Take Mg2ZnO3 (P-3m1). We change its strain along [0001] under uniaxial stress until the density is 4.76 g/cm³, within 0.01 g/cm³. The calculations are RPBE+D4, done in the unnamed plane-wave code. There are runs at -3.6, -2.4, -1.2 and 0 %. Those are the only settings we can use.

The first run is at 0 %. It gives 4.66 g/cm³. The value came out too low. What we know is that stretching a crystal usually lowers its density. So −1.2 % is the sensible next step. It gives 4.69 g/cm³. The last two runs define a straight line. That line reaches the target around −4.0 %. So we go to −3.6 %, which gives 4.76 g/cm³. That is close enough to the target. The search took three runs.

Every run described above is in the next table. The rows follow the order of the runs.

| strain (%) | density (g/cm³) |
|---|---|
| 0 | 4.66 |
| −1.2 | 4.69 |
| −3.6 | 4.76 |